This section looks for the biaxial strain in the (0001) plane that brings the bulk modulus of BN (P-6m2) to 149 GPa within 1 GPa. Each run is a rev-vdW-DF2 calculation in Quantum ESPRESSO 7.5. Runs can only be done at the following settings: -0.8, 0, +0.8 and +1.6 %.

Our starting point is 0 %, with a result of 138 GPa. Too low so far. To see which way the value moves, we try +1.6 % and get 120 GPa. The linear estimate from the last two runs is about -0.98 %. At -0.8 %, the nearest available setting, we get 149 GPa. That is close enough to 149 GPa, and the search ends after three runs.